**Crystals of space group R3m that contain sulfur with a prescribed band gap**

The question is which of 13 crystals of space group R3m that contain sulfur has a band gap of 2.91 eV, within 0.09 eV. The band gap is calculated with r2SCAN in the unnamed code, one candidate at a time. All structures used here had previously been relaxed with PBEsol. Already known for each candidate is the mean atomic mass, listed as follows.

| candidate | mean atomic mass (u) |
|---|---|
| MnCoSeS | 56.23 |
| CdCuSeS | 71.75 |
| Hg5Se2S3 | 125.71 |
| MgZn4Se4S | 63.38 |
| Zn4CdS5 | 53.42 |
| Cd5Se2S3 | 81.62 |
| Mg4CdS5 | 36.99 |
| Pb5TeSeS3 | 133.88 |
| Zn5Se2S3 | 58.10 |
| Zn4Se3S | 66.31 |
| YbTlSeS | 122.12 |
| Hg5Te2Se2S | 144.82 |
| Zn3Hg2S5 | 75.76 |

Earlier results for crystals of space group R3m that contain sulfur show that those with a higher mean atomic mass mostly have a smaller band gap. The choice of candidate follows this rule.

The first candidate is CdCuSeS, with a band gap of 0.00 eV. This result is too low, so a crystal with a lower mean atomic mass is taken next: Mg4CdS5, with a mean atomic mass of 36.99 u. It gives 2.90 eV. With this value inside the tolerance, the search is complete after two runs.